## On the biaxial strain in the (001) plane at which Mg2Zn3CdO6 (Cm) attains a set volume per atom

Sought: the biaxial strain in the (001) plane at which the volume per atom of Mg2Zn3CdO6 (Cm) reaches 12.450 Å³, within 0.004 Å³. This is answered by calculations with PBEsol in Quantum ESPRESSO. The available settings are limited to -0.5, 0, +0.5 and +1 %.

At 0 %, the first result is 12.482 Å³. So far the result is too high. It is known that stretching a crystal usually gives it more volume. The next setting was therefore -0.5 %, which gave 12.450 Å³. This is close enough to the target. The search was completed in two runs.